## Screening crystals of space group Immm that contain sulfur by effective hole mass

An effective hole mass of 0.558 mₑ, within 0.010 mₑ, is sought among 9 crystals of space group Immm that contain sulfur. The effective hole mass of each candidate is obtained separately from an r2SCAN calculation in VASP.

For each candidate the minimum direct gap is already known from earlier calculations, and these values are collected in the following table.

| candidate | minimum direct gap (eV) |
|---|---|
| Ba5Se4S | 2.47 |
| CaS2 | 1.98 |
| CdPb2S3 | 1.57 |
| Ca2MgS3 | 3.66 |
| Sc2TeS2 | 1.58 |
| Ba3Se2S | 2.59 |
| CsFeS2 | 1.59 |
| ZnPb2S3 | 1.48 |
| Ca5Se4S | 2.80 |

The choice is guided by earlier results for crystals of space group Immm that contain sulfur, in which the minimum direct gap and the effective hole mass mostly rise together. The crystal ZnPb2S3 comes first, and its effective hole mass turns out to be 0.295 mₑ. That is too low, so a crystal with a larger minimum direct gap is chosen next: CaS2, whose minimum direct gap is 1.98 eV. It gives 0.513 mₑ. As the result is too low, the search moves to a larger minimum direct gap and takes Ba5Se4S (2.47 eV), which comes out at 0.553 mₑ. With this the result falls inside the tolerance, which identifies the crystal that was looked for.